At what pressure does the change in volume per atom of ZrSnSe4 (Cmmm) come to -7.4 %, give or take 0.3 %? This search answers the question with PBEsol calculations run in VASP 6.6.1. Runs are available at 1.5, 3, 4.5 and 6 GPa and at no other settings.

Starting at 3 GPa, we get a result of -4.2 %. The result is higher than wanted. Which way to move is not yet known from one run, so the next calculation is at 1.5 GPa. It gives -2.3 %. At 6 GPa, the available setting closest to the linear estimate of 5.5 GPa from the last two runs, the result is -7.6 %. The target is reached at 6 GPa, where the result is -7.6 %. In total the search needed three runs.